We look for a crystal with an effective hole mass of 0.375 mₑ, within 0.030 mₑ, among 10 crystals of space group C2/m, calculating one candidate after another with r2SCAN in the unnamed plane-wave code. The crystal structures had already been relaxed with PBE before these calculations were made. Previous calculations supply the band gap of all the candidates, gathered in the table below.

| candidate | band gap (eV) |
|---|---|
| Na2AgBi3S6 | 1.2 |
| YSc7N8 | 0.4 |
| Sc3In2N5 | 2.0 |
| KHf2BiO6 | 3.4 |
| Sc7InN8 | 0.7 |
| YAlN2 | 2.3 |
| LaLuSc2Al4O12 | 4.2 |
| Sc7AlN8 | 0.5 |
| Sc3Ga2N5 | 1.6 |
| Sc7GaN8 | 0.6 |

Looking at earlier results for crystals of space group C2/m, a larger band gap generally comes with a larger effective hole mass. This trend, limited to crystals of space group C2/m, shapes the search.

1. The first candidate is Na2AgBi3S6, with an effective hole mass of 0.514 mₑ.
2. To bring the value down, the next choice has a smaller band gap: Sc7InN8, at 0.7 eV, giving 0.472 mₑ.
3. That is too high, so the next candidate should have a smaller band gap: YSc7N8, with 0.4 eV. It gives 0.354 mₑ.

This is the crystal being sought, so the search ends here.